For GeSiC2 (P3m1), we searched for the share of Ge replaced by Pb yielding a band gap of 2.700 eV within 0.080 eV, with each run calculated at the HSE06@PBE level in GPAW 26.7.0. All calculations were carried out on structures that had been relaxed beforehand using PBEsol. Runs can be carried out only at 0, 33.3, 66.7 and 100 %, with no intermediate settings.

A first calculation at 100 % gives a value of 1.546 eV.

With the first run placed at one end of the range of settings and its result too low, all remaining candidates lie on a single side. Among them, 33.3 % comes next, and it gives 2.644 eV. Since this is within the tolerance, the search is complete after two runs.